Determination of the pressure at which B4As2PN (Pmm2) attains a specified mean nearest-neighbour distance

Calculations with PBE+D3(BJ), carried out in VASP, were used to determine the pressure at which the mean nearest-neighbour distance of B4As2PN (Pmm2) equals 1.7152 Å within 0.0008 Å. Results exist for the settings 0, 1.5, 3, 4.5 and 6 GPa only. Intermediate settings were not computed.

At 0 GPa, the initial calculation yields 1.7266 Å. As pressure usually brings the atoms closer together, and the value obtained so far was too high, the search continued with 1.5 GPa. The result was 1.7223 Å.

A straight line through the last two runs reaches the target at about 4.0 GPa. The nearest available setting is 4.5 GPa, which gives 1.7148 Å. With this result the target of 1.7152 Å is met within the tolerance, and the search ends.